This workflow looks for the strain along [11-20] under uniaxial stress that brings the band gap of SiC (R3m) to 2.06 eV, with a tolerance of 0.01 eV. The calculations use GFN1-xTB in tblite. Before these calculations, the structures had been relaxed with a different method, PBE. Runs are available only at the following settings: -3, -2, -1 and 0 %.

Starting at -1 %, the calculation returns 2.13 eV. This is above the target, and a single run does not show which way to move, so a second run is made at -3 %. It gives 2.00 eV. The last two results define a straight line that reaches the target at about -2.1 %. Since the closest setting available is -2 %, the next run uses it and gives 2.06 eV. This result is within the tolerance, so the search ends here.